Cs3I2Br (C2/m): the pressure is sought at which the lattice parameter b equals 6.046 Å within 0.030 Å. Runs use PBE+D3(BJ) in CP2K. The available settings are limited to 0, 1.5, 3 and 6 GPa.

Run 1 at 0 GPa yields 6.385 Å. The last result was too high. Given that pressure usually shortens the lattice parameters, 3 GPa is chosen next. It yields 6.054 Å. The result lies within tolerance. Total: two runs.